This search targets a density of 5.3 g/cm³, within 0.1 g/cm³, for Ga3Sb2As (Cmc2_1), varying the share of Sb replaced by P. All runs use PBEsol in the unnamed plane-wave code. Calculations are available only at the following settings: 0, 25, 50, 75 and 100 %.

A first calculation at 50 % gives 5.1 g/cm³. Too low so far. The direction cannot be inferred from a single run, so the next run is at 25 %, with a result of 5.3 g/cm³. This is within the tolerance, and the search was stopped after two runs.